Which of 8 crystals of space group P4_2/mnm has a bulk modulus of 208 GPa, within 5 GPa? To answer this, r2SCAN calculations in VASP were run for one candidate at a time. The table below records the formation energy of each candidate, taken from earlier calculations.

| candidate | formation energy (eV/atom) |
|---|---|
| HfO2 | -3.8923 |
| GaP | -0.4301 |
| MgBi2O6 | -1.4240 |
| BeO | -2.9977 |
| AlAs | -0.5598 |
| MgSb2O6 | -2.0302 |
| GaN | -0.6234 |
| SnO2 | -1.9021 |

The search drew on earlier results for crystals of space group P4_2/mnm, in which a higher formation energy mostly coincided with a lower bulk modulus.

For MgSb2O6, the first candidate, the result was 192 GPa.

Below target, so the search moved to a lower formation energy: BeO (-2.9977 eV/atom) gave 209 GPa.

It matched 208 GPa within the tolerance, which identified it as the crystal looked for. The search took two runs.